This section looks for the biaxial strain in the (001) plane that gives Ga3Pd7 (C2/m) a density of 11.08 g/cm³, within 0.02 g/cm³. All runs use PET-OMAD-S in UPET. Calculations are available only at -3, -2, -1 and 0 %.

The first run is at 0 %. It gives 11.04 g/cm³. A result that is too low calls for a change of setting. The change is chosen because stretching a crystal usually lowers its density. -1 % is taken next. It yields 11.14 g/cm³. The search ends without a match. The results for the adjacent settings -1 % and 0 % bracket the target of 11.08 g/cm³. Both miss the tolerance. The nearer result is 11.04 g/cm³, from 0 %. A straight line between them crosses the target at about -0.4 %.